The biaxial strain in the (001) plane at which the minimum direct gap of KLiNb2O6 (C2) reaches 3.79 eV, within 0.02 eV, is determined from calculations with rSCAN in VASP. All calculations were performed on structures previously relaxed with r2SCAN. Only the settings 0, +0.8, +1.6 and +2.4 % could be sampled in the runs.

The search is started at +2.4 %, which yields 3.68 eV. Since the value at the extreme setting used first was too low, the search was continued on the only remaining side, with +0.8 %. A value of 3.92 eV was obtained. A straight line through the last two results reaches the target at about +1.67 %. The nearest available setting, +1.6 %, gives 3.80 eV. The target value, 3.79 eV, is thus reached within the tolerance, and the search was stopped.

A complete list of the runs, arranged in the sequence in which they were carried out, is given in the table below.

| strain (%) | minimum direct gap (eV) |
|---|---|
| 2.4 | 3.68 |
| 0.8 | 3.92 |
| 1.6 | 3.80 |